The task is to find, among 10 crystals with the zinc-blende structure, one whose Fermi velocity is 2.22 ×10⁵ m/s to within 0.20 ×10⁵ m/s. Each candidate is calculated separately with r2SCAN in VASP. The crystal structures were relaxed beforehand with PBE.

Each candidate's mean atomic mass is already available, as the table shows.

| candidate | mean atomic mass (u) |
|---|---|
| GePb | 139.91 |
| InSi | 71.45 |
| FeS | 43.95 |
| NbN | 53.46 |
| GeSb | 97.19 |
| TiS | 39.96 |
| CrSe | 65.48 |
| GdO | 86.62 |
| FeN | 34.93 |
| VN | 32.47 |

In crystals with the zinc-blende structure, as earlier results show, the Fermi velocity is mostly higher where the mean atomic mass is higher. This points to which candidate to take. The search starts with CrSe, which gives 4.58 ×10⁵ m/s. The result is above the target. We therefore turn to a crystal with a lower mean atomic mass, namely VN (32.47 u), and obtain 2.11 ×10⁵ m/s. No further crystals need to be checked, since this one is within the tolerance of the target.